The task was to determine at which strain along [11-20] under uniaxial stress ZnCd3Se4 (P3m1) has a volume per atom of 26.68 Å³ to within 0.02 Å³. I answered it with PBEsol runs in GPAW. I can only run calculations at the following settings: 0, +1.5, +3 and +4.5 %.

The first run, at 0 %, gave 26.56 Å³. So far the result is too low. It is known that stretching a crystal usually gives it more volume. On that basis I continued with +1.5 %, which gave 26.68 Å³. The result lies within the tolerance of the target, so no further runs are needed.